Screening crystals with the rock-salt structure that contain arsenic by density of states near the Fermi level

To find a crystal with a density of states near the Fermi level of 0.765 states/eV per atom, within 0.020 states/eV per atom, among 8 crystals with the rock-salt structure that contain arsenic, we calculate the density of states near the Fermi level of the candidates one by one, with r2SCAN in the unnamed plane-wave code.

The table below gives the mean nearest-neighbour distance of the candidates, as found in earlier calculations.

```
candidate  mean nearest-neighbour distance (Å)
InAs                                      2.84
ScAs                                      2.74
GaAs                                      2.66
TiAs                                      2.59
AlAs                                      2.63
YAs                                       2.91
SnAs                                      2.87
BAs                                       2.30
```

In earlier results for crystals with the rock-salt structure that contain arsenic, the mean nearest-neighbour distance and the density of states near the Fermi level mostly move in opposite directions: a larger mean nearest-neighbour distance tends to come with a lower density of states near the Fermi level. This informs which candidate we take.

We start with GaAs, which gives 0.529 states/eV per atom. The value falls short, so we go to TiAs, whose mean nearest-neighbour distance of 2.59 Å is smaller. We obtain 0.764 states/eV per atom. So this is the crystal in question, and no further candidates need to be checked.